## Looking among crystals of space group Pmm2 that contain molybdenum for a given density

Target: a density of 12.22 g/cm³ (tolerance 0.30 g/cm³) among 11 crystals of space group Pmm2 that contain molybdenum. I run EAM in LAMMPS 22 Jul 2025 on one candidate after another. For all candidates the mean atomic mass is known beforehand, as listed here:

| candidate | mean atomic mass (u) |
|---|---|
| ZrPd6Mo | 103.21 |
| ZrNi6Mo | 67.42 |
| FeCo3Pt3Mo | 114.23 |
| TaPt2Mo | 166.77 |
| TiMo | 71.91 |
| ZrCo6Mo | 67.60 |
| PdPt3Mo2 | 147.26 |
| AgPtMo2 | 123.71 |
| ZrCu6Mo | 71.06 |
| WMo | 139.90 |
| CuPtMo2 | 112.63 |

My choice follows earlier results for crystals of space group Pmm2 that contain molybdenum, in which a higher mean atomic mass mostly came with a higher density.

First candidate: ZrNi6Mo. Its density comes out as 9.16 g/cm³.

Below target, so I go to ZrPd6Mo, with a higher mean atomic mass of 103.21 u, and get 10.54 g/cm³.

A straight line through the last two results puts the target at a mean atomic mass of about 146.78 u. Of the candidates left, PdPt3Mo2 is nearest (147.26 u), and it gives 15.84 g/cm³.

Linear estimate: a mean atomic mass of about 117.17 u. Among the remaining crystals FeCo3Pt3Mo comes closest at 114.23 u. It gives 14.56 g/cm³.

The result is too high. Next is CuPtMo2, with a mean atomic mass of 112.63 u, which is lower. It gives 12.36 g/cm³.

This is the crystal I was looking for, and the search ends after five runs.